At what pressure does the density of W2MoS9 (Cmmm) come to 3.852 g/cm³, within 0.010 g/cm³? This is answered by calculations with GFN1-xTB, carried out in tblite. Calculations exist at 0, 1.5, 3 and 4.5 GPa. Settings in between were not run.

Starting at 0 GPa, the calculation gives 3.783 g/cm³. The current value is too low, and pressure raises the density. The search therefore moves to 3 GPa, which gives 3.925 g/cm³.

A linear estimate from the last two runs gives about 1.5 GPa. The next run is therefore at 1.5 GPa, the nearest available setting, and the result is 3.857 g/cm³. The result is within the tolerance, so the search stops here.